The task is to find, among 13 point defects in crystals that contain yttrium, one with a defect formation energy of 6.8 eV within 0.3 eV. The defect formation energy is calculated with PBEsol in VASP 6.6.1, candidate by candidate.

The outward shift of the neighbours of each candidate is known from earlier calculations:

| candidate | crystal structure | defect | mean outward shift of neighbours (Å) |
|---|---|---|---|
| Y2ScAlO6 | R-3 | Sc vacancy, cell of 39 atoms | 0.13 |
| YSc3AlN5 | Cm | Y-on-Sc antisite (site 1 of 3), cell of 30 atoms | 0.07 |
| La4Y2O9 | C2/m | O vacancy (site 5 of 5), cell of 29 atoms | 0.01 |
| YNbB4 | Pmmm | Nb vacancy, cell of 23 atoms | 0.04 |
| YNbO4 | P2/c | O vacancy (3-fold site), cell of 23 atoms | −0.14 |
| Y2Sc2InN5 | Cm | In-on-Sc antisite (site 1 of 2), cell of 30 atoms | 0.07 |
| CeY2H9 | P-3m1 | H vacancy (next to 1 Ce, 10 H and 3 Y), cell of 35 atoms | −0.17 |
| YRu2Si2 | I4/mmm | Y-on-Ru antisite, cell of 25 atoms | 0.27 |
| CsYO2 | P6_3/mmc | O vacancy, cell of 31 atoms | 0.08 |
| YNi2B2C | I4/mmm | B vacancy, cell of 29 atoms | −0.23 |
| YScInN3 | P3m1 | Y vacancy, cell of 23 atoms | 0.14 |
| YIn2N3 | P-3m1 | Y vacancy, cell of 23 atoms | 0.13 |
| La5YO9 | R3 | O vacancy (site 5 of 5), cell of 29 atoms | 0.06 |

Earlier results show that for point defects in crystals that contain yttrium the outward shift of the neighbours and the defect formation energy mostly rise together: a larger outward shift of the neighbours, a higher defect formation energy. The choice follows this rule. We start with the Nb vacancy in YNbB4. Its defect formation energy comes out as 5.4 eV. The value falls short, so we choose a larger outward shift of the neighbours. The O vacancy in CsYO2, with 0.08 Å, gives 6.6 eV. That matches the target of 6.8 eV, so this crystal is the one sought. The search ends after two runs.